Setting biaxial strain in the (0001) plane to reach a chosen mean nearest-neighbour distance in W3MoS8 (R3m)

This brief records a search for the biaxial strain in the (0001) plane that brings the mean nearest-neighbour distance of W3MoS8 (R3m) to 2.391 Å, to within 0.001 Å, using PBE+D3(BJ) as implemented in VASP. The runs were restricted to -2.25, -1.5, -0.75 and 0 %, and no other settings can be evaluated.

The run at 0 % returns 2.404 Å. At this stage the result is too high. It is known that stretching a crystal usually moves its atoms apart. The search therefore moves to -0.75 %, where the value is 2.400 Å. A linear estimate from the last two results places the target near -2.44 %. At -2.25 %, the closest setting available, the value is 2.391 Å. This meets the target within the tolerance. The search concludes after three runs.